Calculations with r2SCAN in VASP 6.6.1 determine which biaxial strain in the (001) plane brings the volume per atom of NiAuSn8 (C222) to 23.4 Å³, within 0.1 Å³. For this search, runs are limited to -3, -2, -1 and 0 %.

A first calculation at 0 % gives 24.1 Å³. The current value is too high. Since stretching a crystal usually gives it more volume, the next run moves to −1 %, which gives 23.8 Å³. A straight line through the last two runs reaches the target at about −2.3 %. The nearest available setting is −2 %, which gives 23.4 Å³. With this result inside the tolerance of the target, the search is complete.